The aim here is to find the pressure at which the mean nearest-neighbour distance of ZrTiPb2O6 (Pmm2) reaches 2.0319 Å, within 0.0010 Å. Calculations with r2SCAN in VASP 6.6.1 provide the answer. Because runs can only be performed at 0, 5, 10 and 15 GPa, the question comes down to choosing among these settings.

At 0 GPa, the opening run comes out at 2.0393 Å. It is known that pressure usually brings the atoms closer together. Since the value found so far is too high, the search shifts accordingly to 10 GPa, where the result is 2.0295 Å.

Since the results at 0 GPa and 10 GPa bracket the target, the search moves to 5 GPa, in between them, and obtains 2.0354 Å. Settings 5 GPa and 10 GPa sit next to each other in the available range, and the target of 2.0319 Å falls between their results. Neither is close enough to count, however. The best that can be offered is 10 GPa, which gives 2.0295 Å, together with a linear estimate of about 8.0 GPa for where the target would be reached.